Here the task is to tune the biaxial strain in the (010) plane until the mean nearest-neighbour distance of NiRuSiGe (P2_1/m) is 2.411 Å, within 0.002 Å. The runs are done with PET-OMat-S in UPET 0.3.1. The available runs cover 0, +1.5, +3 and +4.5 %, and no other settings.

Starting at 0 %, we obtain 2.382 Å. We move to +3 %, since the value so far is too low and stretching a crystal usually moves its atoms apart. This run gives 2.412 Å. This is within the tolerance, so the search ends here.